# ZrSi (Cmcm): finding the thickness of a film with (010) faces that gives the wanted mean nearest-neighbour distance

We want the mean nearest-neighbour distance of ZrSi (Cmcm) to be 2.619 Å, give or take 0.004 Å. The setting we change is the thickness of a film with (010) faces. Each run is a PET-MAD-S 1.6 calculation in UPET. Keep the available settings in mind. They are 4.9, 9.9, 14.8 and 19.8 Å, and nothing in between.

First run: at 4.9 Å, we get 2.674 Å. The first run sat at one end of the settings, and the value was too high. There is nowhere to go but the other way. So the next run uses 9.9 Å, which gives 2.618 Å. Good, that is within the tolerance. No more runs are needed.